This section searches 15 films that contain aluminium for one whose surface energy equals 2.11 J/m², allowing a deviation of 0.05 J/m². Each candidate is calculated separately in UPET 0.3.1 with PET-MAD-S 1.6+D3(BJ). Previous calculations have established the mean nearest-neighbour distance of each candidate. The table below presents these values.

| candidate | crystal structure | film | mean nearest-neighbour distance (Å) |
|---|---|---|---|
| Al2SbAs(11-20) | R3m | 6.2 Å | 2.49 |
| Al2SbP(11-20) | R3m | 8.2 Å | 2.42 |
| Al4GaSb5(11-20) | R3m | 4.4 Å | 2.61 |
| AlP(10-10) | wurtzite | 6.7 Å | 2.29 |
| AlGaInAs3(11-20) | P3m1 | 6.2 Å | 2.47 |
| AlGa4P5(11-20) | R3m | 3.8 Å | 2.29 |
| AlCuS2(110) | I-42d | 7.5 Å | 2.21 |
| AlGa3Bi2As2(010) | Cm | 4.3 Å | 2.49 |
| AlAgTe2(110) | I-42d | 11.0 Å | 2.62 |
| Al4GaAs5(100) | I-4 | 18.0 Å | 2.45 |
| BaAl2Te4(100) | I422 | 16.9 Å | 2.76 |
| Al2O3(0001) | R-3c | 17.5 Å | 1.82 |
| AlGa2SbP2(11-20) | P3m1 | 4.1 Å | 2.35 |
| ZnAlPS(11-20) | R3m | 17.2 Å | 2.30 |
| Al2GaP3(11-20) | P3m1 | 7.8 Å | 2.32 |

The choice of candidates draws on earlier results for films that contain aluminium, which indicate that a larger mean nearest-neighbour distance mostly goes together with a lower surface energy. The first candidate is AlCuS2(110), with a surface energy of 0.79 J/m². To raise the result, a candidate with a smaller mean nearest-neighbour distance is selected, namely Al2O3(0001) (1.82 Å). It yields 2.12 J/m². The result matches the target of 2.11 J/m² within the tolerance, so this crystal is identified as the one sought.